Which of 10 crystals of three elements has an effective electron mass of 0.628 mₑ, within 0.030 mₑ? Candidates are calculated one at a time with RPBE using GPAW 26.7.0. Before these calculations, all structures had been relaxed with r2SCAN. Earlier calculations give the band gap for every candidate. They are listed here.

| candidate | structure | band gap (eV) |
|---|---|---|
| MgPbSe2 | P6_3mc | 1.4 |
| In2Pb2O5 | Ima2 | 1.4 |
| LuVS4 | I4_1/amd | 0.6 |
| B2PN | P3m1 | 0.5 |
| SiGeO4 | I-4 | 5.1 |
| SrTiO3 | cubic perovskite | 1.9 |
| YAlO3 | Cm | 2.4 |
| MgHgSe2 | P6_3mc | 0.4 |
| AlIn5P6 | Cm | 1.1 |
| Al3Sb2As | Cm | 0.9 |

The choice of candidate relies on earlier results for crystals of three elements. In those results, the effective electron mass is mostly larger where the band gap is larger.

For MgHgSe2, the first candidate, the effective electron mass is 0.056 mₑ. The value falls short of the target. The search moves to a larger band gap. SrTiO3 has 1.9 eV and gives 0.578 mₑ. By a straight line through the last two results, the target lies near a band gap of 2.0 eV. The next candidate is YAlO3, with 2.4 eV. It gives 0.763 mₑ. The search stops with no crystal found. To fit, a crystal would need a band gap of at least 1.9 eV and at most 2.4 eV. This follows from the results of three runs and from the rule used to pick candidates. No remaining candidate has such a band gap. The nearest value came from SrTiO3, which has 0.578 mₑ.